Which biaxial strain in the (001) plane gives B2PN (P-4m2) a band gap of 2.53 eV, within 0.02 eV? Calculations with GFN1-xTB in tblite 0.8.0 settle this. We pick the answer from -2.4, -1.6, -0.8 and 0 %, because those are the only settings we can run.

Our first run uses 0 % and returns 2.77 eV. Our first run sits at an extreme setting, and its value comes out too high. Only settings on one side remain, so we try -0.8 % next, which gives 2.65 eV. From the last two runs, a linear estimate gives about -1.60 %. The nearest setting we can use is -1.6 %, and it gives 2.52 eV. That is close enough to the target of 2.53 eV, and the search ends.